Calculations with TM in VASP are used to search 8 crystals of space group P6/mmm. The target is a density of states near the Fermi level of 0.379 states/eV per atom, with a tolerance of 0.020 states/eV per atom. One candidate is calculated at a time.

For every candidate, the mean atomic mass is already known. The table lists it.

| candidate | mean atomic mass (u) |
|---|---|
| Ti4Al3 | 39 |
| Ta4Al3 | 115 |
| ScGa2 | 61 |
| HfBe2 | 66 |
| ScAl2 | 33 |
| Al3Mo4 | 66 |
| ScB2 | 22 |
| Nb4Al3 | 65 |

Earlier results suggest a rule that holds for crystals of space group P6/mmm. Where the mean atomic mass is higher, the density of states near the Fermi level is mostly higher as well. We follow this rule in choosing candidates.

The starting candidate is ScB2. The value obtained is 0.301 states/eV per atom.

The value is too low. A higher mean atomic mass is called for, so ScAl2 comes next (33 u). The result is 0.380 states/eV per atom.

The search is complete after two runs. This is the crystal sought.